Search for the biaxial strain in the (001) plane at which Ba2ZnMoO6 (Fm-3m) reaches a target band gap

Runs with PBEsol in VASP determine at which biaxial strain in the (001) plane the band gap of Ba2ZnMoO6 (Fm-3m) comes to 1.987 eV, within 0.010 eV. The settings open to calculation are -2.25, -1.5, -0.75 and 0 %, and no others.

At 0 % the result is 2.202 eV.

The result of the first run, made at an end of the range, is too high. Only settings on one side are left, and −1.5 % comes next, giving 2.060 eV.

A linear estimate through the last two results gives about −2.27 %. Nearest available is −2.25 %: 1.986 eV.

The result is within the tolerance, and the search stops.